Search over the strain along [11-20] under uniaxial stress for a target density of Ba2LaFe3O9 (P-3m1)

I wanted to know at which strain along [11-20] under uniaxial stress the density of Ba2LaFe3O9 (P-3m1) would come to 7.18 g/cm³, within 0.01 g/cm³. This was worked out with LDA calculations in VASP. We were able to run the calculations at -2, -1, 0, +1 and +2 % and at no other settings.

At 0 %, the first calculation gave 7.14 g/cm³. At this point the value was too low. From physics, stretching a crystal usually lowers its density. Following this, -2 % was run next and gave 7.21 g/cm³. The last two runs, joined by a straight line, pointed to about -1.1 %. Since the nearest available setting was -1 %, the run was made there. It gave 7.18 g/cm³. This met the target of 7.18 g/cm³ within the tolerance, so the search was complete.